Which of the 12 films with (10-11) faces has a density of states near the Fermi level of 1.044 states/eV per atom, within 0.040 states/eV per atom? We calculate the density of states near the Fermi level of one candidate after another with r2SCAN in the unnamed code. Earlier calculations provide the mean nearest-neighbour distance for each of the candidates, which we collect in the table below.

```
candidate        crystal structure                     film  mean nearest-neighbour distance (Å)
VB2(10-11)                  P6/mmm                    7.8 Å                               1.8705
Ag2Pd7(10-11)                P-31m                   10.6 Å                               2.7141
ThAg2(10-11)                P6/mmm                   10.3 Å                               2.9143
Ta6V7(10-11)                  R-3m                    8.5 Å                               2.5767
Zr(10-11)                        –  10 Å, Zr at the surface                               3.0876
Ti3Sn(10-11)              P6_3/mmc                   10.3 Å                               2.7618
Cu3Ge(10-11)              P6_3/mmc                   12.2 Å                               2.4886
Mn2ZnO6(10-11)               P-31m                   11.9 Å                               1.8003
Ti8Co2O5(10-11)                  –  11 Å, Co at the surface                               2.0451
ZrO(10-11)                   P-62m                    5.2 Å                               2.0984
InAuSn(10-11)                 R-3m                    8.0 Å                               2.7505
Pt3Ru2(10-11)                 R-3m                    7.0 Å                               2.5988
```

Since earlier results for films with (10-11) faces show that a larger mean nearest-neighbour distance mostly comes with a higher density of states near the Fermi level, we choose the next candidate with this in mind. For the first candidate, Cu3Ge(10-11), the calculation gives 0.297 states/eV per atom. As this falls short, the next choice is Zr(10-11), whose mean nearest-neighbour distance of 3.0876 Å is larger, and its result is 1.424 states/eV per atom. A linear estimate based on the last two results gives a mean nearest-neighbour distance of about 2.8856 Å, and ThAg2(10-11), with 2.9143 Å, is closest among the remaining candidates. Its result is 0.779 states/eV per atom. After three runs, the search stops without finding the crystal it was meant to find. The rule behind the search and the values obtained so far place the wanted mean nearest-neighbour distance between 2.9143 Å and 3.0876 Å, but no remaining candidate has a mean nearest-neighbour distance in that range. Of the crystals computed, ThAg2(10-11) came closest, with 0.779 states/eV per atom.